Here the task is to pick, out of 10 crystals that contain arsenic, one whose Young's modulus is 126 GPa, within 2 GPa. Each candidate is run separately with r2SCAN+D3(BJ)-ATM in the unnamed plane-wave code.

Based on earlier calculations, the candidates have the following mean nearest-neighbour distance:

\begin{tabular}{lr}
\hline
candidate & mean nearest-neighbour distance (Å) \\
\hline
GaIn3SbAs3 (Amm2) & 2.6019 \\
Al3AsP2 (Imm2) & 2.3765 \\
Al2SbAs (P3m1) & 2.5162 \\
Al3As2P (Cmc2\_1) & 2.3929 \\
In4SbAsP2 (Pmm2) & 2.6092 \\
GaAlAs2 (P-4m2) & 2.4467 \\
GaIn3As3P (Amm2) & 2.5024 \\
Al3Sb2As (P3m1) & 2.5636 \\
Al3AsP2 (P3m1) & 2.3767 \\
AlAs (wurtzite) & 2.4476 \\
\hline
\end{tabular}

Among crystals that contain arsenic, a larger mean nearest-neighbour distance mostly goes with a lower Young's modulus, at least in earlier results. That is a useful guide here.

First up is Al2SbAs, which gives 95 GPa. Too low. Moving to a smaller mean nearest-neighbour distance, the next candidate is Al3AsP2 (P3m1) at 2.3767 Å, giving 125 GPa. With that, the search is over, since this crystal meets the target within tolerance.